Calculations with PBE+U in VASP determine the minimum direct gap of 13 crystals that contain oxygen, one at a time, until one comes to 2.731 eV, within 0.100 eV. Structures used here come from an earlier relaxation with r2SCAN. The mean atomic mass is already known for each candidate:

| candidate | structure | mean atomic mass (u) |
|---|---|---|
| Ba2SrTi3O9 | Pmm2 | 43.3 |
| SrCaSn2O6 | P4/mmm | 46.1 |
| SrCaZr2O6 | P4/mmm | 40.6 |
| BaSn2PbO6 | P4/mmm | 67.8 |
| MgTiO3 | R3c | 24.0 |
| Sr2HfTiO6 | P4/mmm | 49.8 |
| TiPbSeO2 | P4/mmm | 73.2 |
| BaTi2PbO6 | P4/mmm | 53.6 |
| SrAl2SnO6 | I-42m | 35.6 |
| MgSiO3 | R3c | 20.1 |
| Na2La2Sn3O10 | I4/mmm | 49.4 |
| La2Mn2Se2O3 | I4/mmm | 66.0 |
| SrCaHf2O6 | P4/mmm | 58.1 |

Earlier data on crystals that contain oxygen show that the minimum direct gap is mostly smaller where the mean atomic mass is higher. This holds for crystals that contain oxygen and directs the search.

The search starts with SrCaSn2O6, which gives 2.596 eV. With the value too low, the next candidate is Ba2SrTi3O9, with a lower mean atomic mass (43.3 u). It yields 2.769 eV. The crystal matches the target of 2.731 eV. The search ends after two runs.